**Screening crystals that contain copper for a target product of resistivity and mean free path**

We search 12 crystals that contain copper for one with a product of resistivity and mean free path of 7.95 ×10⁻¹⁶ Ω m². A deviation of up to 0.20 ×10⁻¹⁶ Ω m² is accepted. Each candidate is calculated in turn with LDA in VASP.

Earlier calculations give the volume per atom of each candidate. The table lists them.

| candidate | structure | volume per atom (Å³) |
|---|---|---|
| CuPd | CsCl type | 12.6 |
| AlCu | R-3m | 13.0 |
| TiCu | P4/mmm | 13.2 |
| CuSn | NiAs type | 17.8 |
| AlNiCu | P3m1 | 11.7 |
| ZnCu | CsCl type | 11.9 |
| AlCuPt | P3m1 | 13.6 |
| CuPt | R-3m | 13.1 |
| ScCu | CsCl type | 16.0 |
| CuW | P4/mmm | 13.3 |
| LaCu2 | P6/mmm | 19.1 |
| YCu | CsCl type | 19.4 |

Among crystals that contain copper, a larger volume per atom mostly goes with a larger product of resistivity and mean free path. Earlier results show this. We use it to choose the next candidate.

We start with ZnCu. The calculation gives 6.89 ×10⁻¹⁶ Ω m². The value is too low. We therefore choose a crystal with a larger volume per atom. That crystal is AlCuPt, with 13.6 Å³. It gives 8.03 ×10⁻¹⁶ Ω m². This crystal meets the target within the tolerance. No further candidates are needed.